Selection among crystals of space group P3m1 by effective hole mass

Problem: from 11 crystals of space group P3m1, find a crystal with an effective hole mass of 0.85 mₑ (tolerance 0.03 mₑ). The effective hole mass is computed with PW91 in FLEUR for one candidate at a time. Before these calculations, the structures had been relaxed with a different method, PBEsol.

The minimum direct gap of each candidate is known from earlier calculations and is listed below.

<table>
<tr><th>candidate</th><th>minimum direct gap (eV)</th></tr>
<tr><td>Zn2TeSe</td><td>0.5</td></tr>
<tr><td>LaLuO3</td><td>4.4</td></tr>
<tr><td>InAlSb2</td><td>0.4</td></tr>
<tr><td>ZnHgS2</td><td>0.5</td></tr>
<tr><td>Al3As2P</td><td>2.2</td></tr>
<tr><td>InAlN2</td><td>1.0</td></tr>
<tr><td>Al2InSbP2</td><td>0.5</td></tr>
<tr><td>ZnPbTeSe</td><td>1.5</td></tr>
<tr><td>MgZnPbS3</td><td>1.7</td></tr>
<tr><td>AlBN2</td><td>5.1</td></tr>
<tr><td>HgPbS2</td><td>0.9</td></tr>
</table>

Among crystals of space group P3m1, earlier results show a common trend: the larger the minimum direct gap, the larger the effective hole mass, in most cases. This trend directs the search. The search begins with Al3As2P, and the result is 0.28 mₑ. The last value is too low. Choosing a larger minimum direct gap leads to AlBN2, with a minimum direct gap of 5.1 eV, which gives 0.84 mₑ. Its result lies within the tolerance, so this is the crystal that was looked for.